Calculations with PBEsol in Quantum ESPRESSO 7.5 are used to find the biaxial strain in the (001) plane at which the elastic constant C12 of GaAlP2 (P-4m2) equals 38 GPa to within 1 GPa. Within this work, runs are possible at -2, -1, 0, +1 and +2 % and at no other settings.

Starting at 0 %, the calculation gives 34 GPa. One run does not reveal in which direction a higher value lies, so a second run is made at +1 %. The result is 32 GPa.

According to a linear estimate from the last two runs, the target lies near -2.0 %. The closest available setting, -2 %, gives 39 GPa. With this value inside the tolerance, the search is complete after three runs.

The table below lists all runs described above, in the order in which they were carried out.

| strain (%) | C12 (GPa) |
|---|---|
| 0 | 34 |
| 1 | 32 |
| -2 | 39 |